Which of 8 crystals that contain oxygen has an elastic constant C33 of 424.1 GPa, within 10.0 GPa? The elastic constant C33 is calculated with HSE06 in the unnamed code, one candidate at a time. For each candidate, the volume per atom from earlier calculations is given in the table below.

```
candidate  structure  volume per atom (Å³)
GaAgO2          R-3m                 12.03
PdIrO2          R-3m                 12.42
AlGaCu2O4       R-3m                 10.47
NbO2          I4_1/a                 11.62
AlGaAg2O4       R-3m                 11.53
SnO2           I-42d                 23.30
AlGaAu2O4       R-3m                 11.58
SrYFe2O5      P4/mmm                 12.39
```

For crystals that contain oxygen, a lower elastic constant C33 has mostly been found together with a larger volume per atom in earlier results, and candidates are chosen on this basis.

1. The search is begun with AlGaCu2O4, for which 541.9 GPa is obtained.
2. As the value lies above the target, PdIrO2 is selected, having a larger volume per atom of 12.42 Å³. It gives 428.0 GPa.

This crystal is accordingly taken as the one that was looked for, and no further crystals are examined.